## Search over biaxial strain in the (001) plane for a chosen band gap of Na2ZnSiO4 (Pc)

Goal: a band gap of 5.195 eV for Na2ZnSiO4 (Pc), within 0.008 eV, by adjusting the biaxial strain in the (001) plane. All runs use HSE06@PBE in GPAW 26.7.0. The crystal structures used here had been relaxed beforehand with r2SCAN. Calculations can be run at -2.4, -1.2, 0, +1.2 and +2.4 %, but not at values in between or beyond these.

My first run is at 0 % and gives 5.132 eV. The value is below the target. With a single run I cannot tell which direction raises it, so I try +2.4 % next and get 5.036 eV.

A straight line through the last two runs reaches the target at about -1.6 %. The nearest available setting is -1.2 %, which gives 5.164 eV. The straight line through the last two results crosses the target at about -2.1 %. At the nearest setting, -2.4 %, I get 5.191 eV. The search is complete after four runs, as the result falls within the tolerance.